Which of 13 crystals of space group C2/m that contain sulfur has a volume per atom of 19.151 Å³, within 0.300 Å³? To answer this, candidates are calculated one after another using HSE06 in the unnamed code. The mean atomic mass is already known for every candidate and is listed below.

| candidate | mean atomic mass (u) |
|---|---|
| Sn5PbS6 | 82.76 |
| Mg5SeS4 | 32.87 |
| Ca5SeS4 | 40.76 |
| Zn6Se5S | 68.27 |
| Cd5PbS6 | 80.13 |
| Sc2S3 | 37.22 |
| Mg6Se5S | 47.73 |
| SnPb3S4 | 108.57 |
| Pb5SeS4 | 124.32 |
| CdPbS2 | 95.93 |
| Al2GaCu3S6 | 42.22 |
| Mg5CdS6 | 35.52 |
| AlWS4 | 56.51 |

The choice is guided by earlier results for crystals of space group C2/m that contain sulfur, in which a higher mean atomic mass usually accompanies a larger volume per atom.

A first calculation, for Mg5CdS6, returns 18.031 Å³. The result lies below the target. The next choice, Mg6Se5S, has a higher mean atomic mass of 47.73 u and gives 19.917 Å³. A straight line through the two most recent results gives an estimated mean atomic mass of 42.77 u for the target. Al2GaCu3S6, whose mean atomic mass of 42.22 u is the nearest available, gives 18.909 Å³. This meets the target of 19.151 Å³ to within tolerance, and the search among the crystals ends.